Tuning the volume per atom of Ni4Si3Ge (Pm) through the biaxial strain in the (001) plane

The aim of this part of the work was to locate the biaxial strain in the (001) plane for which the volume per atom of Ni4Si3Ge (Pm) equals 12.729 Å³ within a tolerance of 0.020 Å³. The calculations were carried out with PBE in VASP. Since runs are possible only at 0, +1, +2 and +3 %, the answer is restricted to these values.

At 0 %, the initial run gives 12.604 Å³.

It is known that stretching a crystal usually gives it more volume. As the current result was too low, this pointed to +1 % as the next setting, and the run there gave 12.741 Å³.

This value lies within the tolerance, so the search was complete after two runs.